Which of 12 gallium-doped crystals has a change in volume per atom of 1.205 %, within 0.100 %? The change in volume per atom was calculated for one candidate at a time with CHGNet 0.3.0 in the chgnet package. Values of the distance to the site's neighbours from earlier calculations are available for all candidates and are shown in the table.

| candidate | crystal structure | defect | mean distance to neighbours (Å) |
|---|---|---|---|
| Zn2HgSeS2 | P3m1 | Ga-doped, cell of 36 atoms | 2.47 |
| WB2 | P6_3/mmc | Ga-doped, cell of 48 atoms | 1.96 |
| Si7Sn | P-4m2 | Ga-doped, cell of 32 atoms | 2.46 |
| MgZnO2 | P-6m2 | Ga-doped, cell of 32 atoms | 2.00 |
| Si7Ge3 | R3m | Ga-doped, cell of 30 atoms | 2.50 |
| B4C | R-3m | Ga-doped, cell of 60 atoms | 1.89 |
| MnCo2Si | Heusler | Ga-doped, cell of 32 atoms | 2.54 |
| SnSiO4 | P2_1 | Ga-doped, cell of 24 atoms | 2.10 |
| In2S3 | R-3c | Ga-doped, cell of 30 atoms | 2.50 |
| AlIn6As7 | Cm | Ga-doped, cell of 28 atoms | 2.51 |
| LaNbSi2O8 | I-4m2 | Ga-doped, cell of 48 atoms | 1.84 |
| Sc3AlInN5 | Cm | Ga-doped, cell of 30 atoms | 2.23 |

Within gallium-doped crystals, the distance to the site's neighbours and the change in volume per atom have mostly moved in opposite directions in earlier results, those with a larger distance to the site's neighbours having a smaller change in volume per atom. The next candidate is chosen accordingly.

The value obtained for Ga-doped In2S3, the starting candidate, is -1.815 %. The next candidate is Ga-doped B4C, selected for its smaller distance to the site's neighbours of 1.89 Å, since the previous value was too low. Its result is 1.153 %. This crystal meets the target within the tolerance and is the one sought.